Using the unnamed code with PBE, we searched for the pressure that brought the volume per atom of SiO2 (P3_221) to 12.6 Å³, within a tolerance of 0.2 Å³. Only the settings -1, 0, 2.1, 4.5, 9 and 15 GPa were available for the calculations.

The starting point was 0 GPa, with a result of 13.4 Å³.

The next step followed from the fact that pressure lowers the volume per atom. Given that the value so far was too high, 2.1 GPa was evaluated and produced 12.6 Å³.

The result was accordingly accepted as matching the target of 12.6 Å³, and the search was stopped.